The mean nearest-neighbour distance of Zn2Hg2TeSe3 (Pm) should come to 2.546 Å, within 0.001 Å. The question is which strain along [100] under uniaxial stress achieves this, and PBEsol calculations in the unnamed code settle it. The calculations could be run only at -2.4, -1.2, 0, +1.2 and +2.4 %.

We start at 0 %. The result is 2.542 Å.

So far the value is too low. Physics tells us that stretching a crystal usually moves its atoms apart. That points the search toward +1.2 %. The run there gives 2.547 Å. This result is close enough to the target of 2.546 Å. The search is over after two runs.